**Strain along [0001] under uniaxial stress as a control on the density of TiNbAlC (P-3m1)**

Using PET-OMAD-S in UPET, we look for the strain along [0001] under uniaxial stress that brings the density of TiNbAlC (P-3m1) to 5.23 g/cm³, allowing a tolerance of 0.01 g/cm³. No settings other than 0, +1.2, +2.4 and +3.6 % were considered in the runs.

Starting at 0 %, the result is 5.34 g/cm³. The current value is too high, and the physics offers a clear guide here: stretching a crystal usually lowers its density. Following this, the search turns to +1.2 %, where the value is 5.31 g/cm³.

From a linear estimate based on the last two runs, the target should lie near +4.4 %. A run at the nearest available setting, +3.6 %, gives 5.23 g/cm³. That result is close enough to the target, so no further runs are needed. In total the search took three runs.